### Finding the biaxial strain in the (100) plane that gives ZnBeCd2Se4 (Pm) a chosen volume per atom

Using PBE in GPAW, we search for the biaxial strain in the (100) plane at which the volume per atom of ZnBeCd2Se4 (Pm) equals 25.00 Å³, give or take 0.04 Å³. Since calculations could be done at -0.75, 0, +0.75 and +1.5 % only, the question must be answered among these values.

The first run, at 0 %, gives 24.73 Å³. Because stretching a crystal usually gives it more volume and the current value is too low, the search moves to +0.75 %. The result there is 24.99 Å³. That is close enough to 25.00 Å³, and the search stops after two runs.